The question for this part of the work was which of 12 films that contain iron reaches a net spin moment per atom of 1.25 μB, within 0.06 μB. We answered it with AM05 calculations in SIESTA 5.4.2, one candidate after another. All calculations start from structures that had previously been relaxed with PBEsol. The density of states near the Fermi level of each candidate is known from earlier calculations and is listed in the table below.

```
candidate           crystal structure                     film  DOS within 0.2 eV of the Fermi level (states/eV per atom)
LaFeGe3(100)                     I4mm                    8.6 Å                                                      0.690
KFe2As2(101)                   I4/mmm                    7.1 Å                                                      0.834
FeCo(010)                      P2_1/m                    9.9 Å                                                      0.996
Fe2Co3Ni3(111)                      –   8 Å, Co at the surface                                                      1.010
Fe3CoNiPd(010)                   Amm2                    7.3 Å                                                      1.046
MnFeTe2(10-10)                  P-3m1                    7.0 Å                                                      0.928
MnFeCo2Ni2Pt2(110)                  –   8 Å, Fe at the surface                                                      1.062
Fe2Ni3Pt3(111)                      –   8 Å, Pt at the surface                                                      0.811
AlIn2Fe4(001)                       –  10 Å, In at the surface                                                      0.753
FeP(100)                         Pnma                   10.2 Å                                                      0.783
Fe3Ni2(100)                      C2/m                    5.7 Å                                                      1.117
FeNi3(111)                          –   8 Å, Ni at the surface                                                      0.844
```

The selection was guided by the trend seen earlier for films that contain iron, in which a higher density of states near the Fermi level mostly comes with a larger net spin moment per atom.

1. A first calculation, for FeCo(010), yielded a net spin moment per atom of 2.21 μB.
2. Since the value lay above the target, the next candidate was FeP(100), which has a lower density of states near the Fermi level of 0.783 states/eV per atom, and its calculation returned 0.38 μB.
3. The last two results, joined by a straight line, suggest a density of states near the Fermi level of about 0.884 states/eV per atom. The nearest remaining candidate is FeNi3(111) (0.844 states/eV per atom), for which we found 1.18 μB.
4. As that fell short of the target, MnFeTe2(10-10) followed, a crystal with a higher density of states near the Fermi level (0.928 states/eV per atom), and it gave 1.26 μB.

This is the crystal that was sought, so the search ended here after four runs.